Rh2IrSn (I4/mmm): strain along [001] under uniaxial stress required for a given density

Target: a density of 14.066 g/cm³ within 0.009 g/cm³ for Rh2IrSn (I4/mmm). Variable: strain along [001] under uniaxial stress. Calculations: PBEsol, GPAW. The admissible settings are 0, +1.2, +2.4 and +3.6 %, and no others.

First run, at 0 %: 14.236 g/cm³. It is known that stretching a crystal usually lowers its density. With the value too high, the search moves to +2.4 %, which gives 14.125 g/cm³.

A straight line through the last two runs reaches the target at about +3.7 %. The nearest available setting is +3.6 %, which gives 14.064 g/cm³. This is within the tolerance, and the search ends.